## Finding the biaxial strain in the (001) plane that gives AlGaIn2O6 (Cm) the wanted minimum direct gap

Goal: the biaxial strain in the (001) plane that brings the minimum direct gap of AlGaIn2O6 (Cm) to 1.282 eV, within 0.020 eV. Each run is a calculation with PBE in the unnamed plane-wave code. The setup allows runs at 0, +1, +2 and +3 %, with no settings in between or beyond these.

I start at +1 %, which gives 1.388 eV.

That is too high. With one run it is not yet clear which way to go, so a second run is made at +3 %. It gives 1.175 eV.

Linearly, the last two runs point to about +2.0 %. The run at +2 %, as close as the settings allow, gives 1.283 eV.

This lies within the tolerance of the target, so the search ends here.